# Which pressure gives GaAs (zinc blende) the required mean nearest-neighbour distance

PBEsol calculations in GPAW 26.7.0 locate the pressure that gives GaAs (zinc blende) a mean nearest-neighbour distance of 2.4473 Å, within 0.0010 Å. The setup permits calculations at 0, 0.5, 1, 1.5 and 2 GPa and at no other settings.

A first calculation at 0 GPa returns 2.4638 Å. The current result is too high, and pressure usually brings the atoms closer together. The search therefore tries 1 GPa next and obtains 2.4527 Å. From the last two runs, a linear estimate gives about 1.49 GPa. The closest setting is 1.5 GPa, and it gives 2.4473 Å. That meets the target of 2.4473 Å within the tolerance, and the search stops.